Which of 10 crystals of space group P-6m2 has a minimum direct gap of 1.428 eV, within 0.080 eV? The minimum direct gap is calculated with revTPSS in VASP for one candidate at a time. The calculations use structures relaxed earlier with r2SCAN.

The table lists the mean atomic mass of each candidate, known beforehand.

| candidate | mean atomic mass (u) |
|---|---|
| KCa4AsO3 | 36 |
| Ca4As2Se | 56 |
| LuSc2AlO6 | 39 |
| Lu2BeP2S | 75 |
| CsCa4AsO3 | 46 |
| Sc2AlInO6 | 33 |
| Mg4As2Se | 47 |
| NaCa4AsO3 | 34 |
| Y2BeP2S | 47 |
| RbCa4AsO3 | 41 |

Guide for the choice: in earlier results on crystals of space group P-6m2, those with a higher mean atomic mass mostly had a smaller minimum direct gap. First candidate: LuSc2AlO6. Its minimum direct gap is 3.726 eV. Too high. Next is Lu2BeP2S, with the higher mean atomic mass of 75 u, giving 1.419 eV. This is the crystal that was sought. The search ends.